# Finding the biaxial strain in the (001) plane at which CrGa4 (C2/m) reaches a target maximum atomic spin moment

Find the biaxial strain in the (001) plane at which CrGa4 (C2/m) has a maximum atomic spin moment of 3.06 μB, within 0.02 μB. The runs use LDA in CP2K. Before these calculations, the crystal structures were relaxed with PBE. The available settings are limited to -2, -1, 0, +1 and +2 %.

Start at 0 %: the result is 2.96 μB.

Too low. A single run does not tell the direction, so we try −2 % as well and get 2.75 μB.

A straight line through the last two runs reaches the target at about +1.0 %. The nearest available setting is +1 %, which gives 3.06 μB.

This matches 3.06 μB within the tolerance, which ends the search.